My goal was a volume per atom of 11.39 Å³ for CdMoSiO6 (P312), within 0.01 Å³, by adjusting the strain along [1-100] under uniaxial stress. I did the calculations in UPET 0.3.1 at the PET-OMat-S+D3(BJ) level. Of all the settings, only 0, +1.2, +2.4 and +3.6 % are open to me for runs.

I began with +1.2 %, which gave 11.43 Å³. The value so far was too high. Since stretching a crystal usually gives it more volume, I knew which side to go to, and the next run at 0 % gave 11.39 Å³. This meets the target of 11.39 Å³ within the tolerance, and I ended the search after two runs.